Which of 12 point defects in crystals that contain silicon has a maximum gap near the Fermi level of 1.59 eV, within 0.10 eV? The maximum gap near the Fermi level is calculated with r2SCAN+rVV10 in the unnamed code, one candidate at a time. From earlier calculations, the candidates have the following values of distance to the site's neighbours.

| candidate | crystal structure | defect | mean distance to neighbours (Å) |
|---|---|---|---|
| Mg2Si | antifluorite | Ag-doped, cell of 48 atoms | 2.76 |
| ZnSiN2 | Pna2_1 | Sn-doped, cell of 32 atoms | 2.01 |
| Si3N4 | P31c | In-doped, cell of 28 atoms | 2.04 |
| Si3Ge11 | Cm | In-doped, cell of 28 atoms | 2.58 |
| CuSiO3 | Pmma | Fe-doped, cell of 40 atoms | 1.95 |
| BaSi2 | Pnma | Zn-doped, cell of 48 atoms | 2.71 |
| GaCuSiO4 | Cc | Pb-doped, cell of 42 atoms | 2.36 |
| ZnCu2SiTe4 | I-42m | Sn-doped, cell of 32 atoms | 2.77 |
| In2Si2O7 | Fd-3m | Cd-doped, cell of 44 atoms | 2.11 |
| ZrSiO4 | I4_1/a | Sb-doped, cell of 48 atoms | 1.96 |
| Si3PbC4 | P3m1 | Ta-doped, cell of 32 atoms | 2.05 |
| CdSiP2 | I-42d | Zn-doped, cell of 32 atoms | 2.34 |

Among point defects in crystals that contain silicon, a larger distance to the site's neighbours has in earlier results mostly gone with a smaller maximum gap near the Fermi level. The search makes use of this.

The calculation for In-doped Si3N4, the first candidate, gives a maximum gap near the Fermi level of 4.30 eV. The result exceeds the target, so the search turns to a larger distance to the site's neighbours. With Zn-doped BaSi2, whose distance to the site's neighbours is 2.71 Å, the value is 0.76 eV. A straight line through the last two results puts the target at a distance to the site's neighbours of about 2.55 Å. Of the candidates left, In-doped Si3Ge11 comes nearest (2.58 Å), and it gives 0.21 eV. The result for In-doped Si3Ge11 moved away from the target, contrary to the rule of thumb. The distance to the site's neighbours therefore does not decide the matter alone. The search continues. As the value is below the target, Zn-doped CdSiP2 is tried next, having a smaller distance to the site's neighbours (2.34 Å). It yields 1.59 eV. This crystal fulfils the requirement. No further candidates are examined.